Using GPAW with HSE06@PBE, the band gap was computed candidate by candidate to find which of 13 crystals of three elements comes to 4.262 eV within 0.100 eV. The geometries used here come from an earlier relaxation with PBE. The table that follows gives the mean atomic mass of each candidate, known in advance.

```json
[
  {"candidate": "Al5Ga3N8", "structure": "P-4", "mean atomic mass (u)": 28.5},
  {"candidate": "ZnSnO2", "structure": "Pm", "mean atomic mass (u)": 54.0},
  {"candidate": "LiGaO2", "structure": "I4_1/amd", "mean atomic mass (u)": 27.2},
  {"candidate": "Al3BiO6", "structure": "R3", "mean atomic mass (u)": 38.6},
  {"candidate": "TaSbO5", "structure": "Pm", "mean atomic mass (u)": 54.7},
  {"candidate": "WSiO4", "structure": "I-4m2", "mean atomic mass (u)": 46.0},
  {"candidate": "Na2PtO6", "structure": "R-3", "mean atomic mass (u)": 37.5},
  {"candidate": "Cd3Br4F2", "structure": "I4/mmm", "mean atomic mass (u)": 77.2},
  {"candidate": "GaAlSb2", "structure": "R3m", "mean atomic mass (u)": 85.1},
  {"candidate": "Zn3As2O8", "structure": "C2/c", "mean atomic mass (u)": 36.5},
  {"candidate": "ZrPbS3", "structure": "P4mm", "mean atomic mass (u)": 78.9},
  {"candidate": "LaClO", "structure": "P4/nmm", "mean atomic mass (u)": 63.5},
  {"candidate": "SrMg2Sb2", "structure": "P-3m1", "mean atomic mass (u)": 76.0}
]
```

Earlier results for crystals of three elements show that those with a higher mean atomic mass mostly have a smaller band gap. This trend guided the choice of candidates.

First in line is Na2PtO6, yielding 2.803 eV. Since the value falls short, a candidate with a lower mean atomic mass comes next. That is LiGaO2 (27.2 u), which gives 4.710 eV. A straight line through the last two results puts the target at a mean atomic mass of about 29.6 u. Of the remaining candidates, Al5Ga3N8 comes nearest (28.5 u) and gives 4.317 eV. This matches 4.262 eV within the tolerance, and the search ends with this crystal.